So, for LaAlO3 (cubic perovskite), we're looking for the strain along [001] under uniaxial stress where the band gap comes out at 3.16 eV, within 0.02 eV. Each run is a PBE calculation in VASP. The runs available to us cover 0, +1, +2 and +3 %, and nothing in between.

We start at 0 % and get 3.49 eV. Look at where we started: an end of the range, and the value was already too high. Only one direction is left, so we go to +1 %, which gives 3.33 eV.

Put a straight line through the last two results and it crosses the target around +2.1 %. The closest setting on offer is +2 %, which gives 3.17 eV. That is within the tolerance, so we stop.